This record addresses the following question: which of 15 crystals that contain sulfur has a shear modulus of 7.79 GPa, within 0.70 GPa? The shear modulus is calculated for one candidate at a time with SevenNet-l3i5+D3(BJ) in SevenNet. Each candidate's formation energy has already been calculated. The values are given in the table below.

```
candidate	formation energy (eV/atom)
Ge2SeS3 (P3m1)	-0.307
Zn2AlAgS2O2 (Fmm2)	-1.168
WMo3Te2Se4S2 (Pm)	-0.609
Al4Se3S (P3m1)	-0.717
HfPtS4 (P2/m)	-1.032
Mo4TeSe6S (Pm)	-0.666
HfSn2Se4S2 (Cm)	-0.752
Ga4Se3S (Pm)	-0.602
Ge3SnSe4S4 (P1)	-0.317
Hf2SnS6 (C2/m)	-1.305
LiGaSeS (I2_12_12_1)	-1.018
Mg5Zn3TeSeS6 (Cm)	-1.127
S3Cl2 (P2_1/c)	-0.209
TiSiS4 (P-4m2)	-0.881
TiSn2Se3S3 (P3m1)	-0.694
```

For crystals that contain sulfur, earlier results indicate that formation energy and shear modulus mostly move in opposite directions. Candidates with a higher formation energy are therefore expected to have a lower shear modulus.

1. Calculated first, HfSn2Se4S2 has a shear modulus of 17.27 GPa.
2. The value is above the target. Next comes a crystal with a higher formation energy: S3Cl2, at -0.209 eV/atom. Its result is 7.92 GPa.

This crystal is the one that was sought, and the search ends here.